# Target formation energy: a search through crystals that contain selenium

Aim of this series: pick out, from 9 crystals that contain selenium, a crystal with a formation energy of -0.3876 eV/atom within 0.0400 eV/atom, calculating one candidate at a time with PBEsol in VASP.

The table gives the known mean atomic mass of every candidate.

```
candidate	structure	mean atomic mass (u)
Pt3TeSe5	P31m	123
GaAgHg2Se3S	Cm	106
ZnCu2SnTeSe2S	P1	79
MnPtSe2	Pmma	102
GeSn3Te2Se2	Cm	105
TaFeSe2O2	Cmmm	71
Zr3HfSe8	Pmm2	90
Zn2Cd2TeSeS2	P-42_1m	78
ZrHfSe4	Pc	98
```

Among crystals that contain selenium, a higher mean atomic mass had mostly gone with a higher formation energy in earlier results. The search was steered by this.

Run 1 was on Zn2Cd2TeSeS2. The formation energy came to -0.5644 eV/atom. Too low, so a crystal with a higher mean atomic mass was taken next: Zr3HfSe8 (mean atomic mass 90 u). It gave -1.0847 eV/atom. Contrary to the guide, Zr3HfSe8 gave a result further from the target, which showed that the mean atomic mass was not all that counted. Search continued. Since the value was too low, the next candidate needed a higher mean atomic mass. Pt3TeSe5, at 123 u, was run and gave -0.4031 eV/atom. Its result lay within the tolerance, so this was the crystal looked for. The search ended after three runs.